Here I determine, with PET-OMat-S calculations in UPET, the thickness of a film with (11-20) faces at which Al2PN (R3m) has a surface energy of 0.76 J/m² within 0.02 J/m². I can give results for 5.2, 6.9, 8.6 and 10.3 Å only, since these are the settings at which runs are possible.

I start at 8.6 Å, which gives 0.44 J/m².

Too low so far. Since a single run does not fix the direction, I run at 6.9 Å as well and get 0.49 J/m².

I move further in the same direction to 5.2 Å, since the last step was not enough. This gives 0.76 J/m².

This is within the tolerance, so I stopped after three runs.